## The minimum direct gap we want: a search through crystals of space group P6_3/mmc

I search 8 crystals of space group P6_3/mmc for a minimum direct gap of 2.200 eV, within 0.080 eV. Each candidate gets its own rev-vdW-DF2 calculation in CP2K.

Each candidate's mean atomic mass, already known beforehand, is in the table below.

```
candidate  mean atomic mass (u)
KNbS2                        49
KO                           28
InSe                         97
LiNbS2                       41
KCuTe                        77
InTe                        121
CsO                          74
InS                          73
```

The choice follows a trend from earlier results for crystals of space group P6_3/mmc: a higher mean atomic mass mostly comes with a smaller minimum direct gap. My first calculation is for LiNbS2 and gives 1.607 eV. Too low, so I move to a lower mean atomic mass. KO has 28 u and comes out at 2.174 eV. KO comes out at 2.174 eV, close enough to 2.200 eV, after two runs.